I searched for the thickness of a film with (10-10) faces at which the calculated mean nearest-neighbour distance of BP (wurtzite) equals 1.9250 Å within 0.0010 Å. All runs used PBEsol in VASP 6.6.1. Only a fixed set of settings could be run, namely 8.3, 11, 13.8 and 16.5 Å.

The starting point was 8.3 Å, where the value came out as 1.8983 Å. At the extreme setting used first, the result came out too low. This left settings on one side only, and the following run, at 13.8 Å, gave 1.9195 Å. Since the value moved toward the target but fell short, I went further, to 16.5 Å, and obtained 1.9249 Å. Since this value lies within the tolerance, no further runs were needed, and the search took three runs in total.